## A target band gap among crystals of four elements

Below, 15 crystals of four elements are examined one at a time until one has a band gap within 0.1 eV of 0.8 eV. Each band gap is calculated with PBE+D3(BJ) in CP2K 2026.2. Before these calculations, all structures had been relaxed with PBEsol.

Before the search, we already know the mean atomic mass of each candidate, as listed below.

```
candidate   structure  mean atomic mass (u)
NaCa6LiN2       P-6m2                  29.8
AlGaInN3         P3m1                  42.3
Cs2AuSbI6      P4/mmm                 134.6
SiGe2SnO8        C2/m                  35.0
BaZnSO           Cmcm                  62.7
BaNa2BrN       P4/mmm                  55.4
Li4TeSeO8        Amm2                  25.9
Zn3Cd2HgS6       P3m1                  67.8
SiGeSn2O8        P2/m                  38.8
AlGa2InO6          R3                  37.7
AlInAg2Se4       Aem2                  84.2
ZnCd3HgTe5         Cm                 124.1
LaAl2BiO6    P4_2/mcm                  49.8
LaAl2BiO6       I-42m                  49.8
Cd4SiSnO8         I-4                  51.7
```

For crystals of four elements, earlier results suggest that a higher mean atomic mass usually comes with a smaller band gap, and the search follows this.

The first candidate is LaAl2BiO6 (P4_2/mcm), whose band gap comes out at 2.7 eV. Since the result exceeds the target, the next choice is ZnCd3HgTe5, whose mean atomic mass of 124.1 u is higher. It yields 0.5 eV. Since the value falls short of the target, Zn3Cd2HgS6 was taken next because of its lower mean atomic mass of 67.8 u. The result is 0.8 eV. This crystal is the one the search was for. It took three runs to find it.